### Selecting among crystals of three elements by Debye temperature

To find which of 11 crystals of three elements has a Debye temperature of 250.94 K within 10.00 K, candidates are calculated singly with PET-MAD-S 1.6+D3(BJ) in UPET.

Earlier calculations give the mean nearest-neighbour distance for every candidate, as listed below.

| candidate | structure | mean nearest-neighbour distance (Å) |
|---|---|---|
| Ga3In2N5 | C2 | 1.986 |
| Zn3Te2S | I-4m2 | 2.499 |
| AgBiF4 | R-3m | 2.345 |
| LiHgP | half-Heusler | 2.624 |
| GaCuSe2 | I-42d | 2.402 |
| In2SbP | R3m | 2.631 |
| GaInSb2 | P3m1 | 2.690 |
| NbGaF8 | Cmmm | 1.849 |
| In2CS | P3m1 | 2.268 |
| La2Br5Cl | Pm | 3.049 |
| Si3Ge3N8 | C2 | 1.753 |

Among crystals of three elements, a larger mean nearest-neighbour distance has mostly gone with a lower Debye temperature in earlier results. The search uses this to pick the next candidate.

For NbGaF8, the first candidate, the Debye temperature comes out as 400.47 K. The target lies below this value, so In2CS, at a larger mean nearest-neighbour distance of 2.268 Å, is calculated next: 291.49 K. The last two results, joined by a straight line, point to a mean nearest-neighbour distance of about 2.424 Å. GaCuSe2, at 2.402 Å, is the closest left and gives 266.58 K. Linear estimation places the target at a mean nearest-neighbour distance near 2.486 Å. Among the candidates left, Zn3Te2S lies nearest, at 2.499 Å, and its result is 260.67 K. This is the crystal sought. The search took four runs.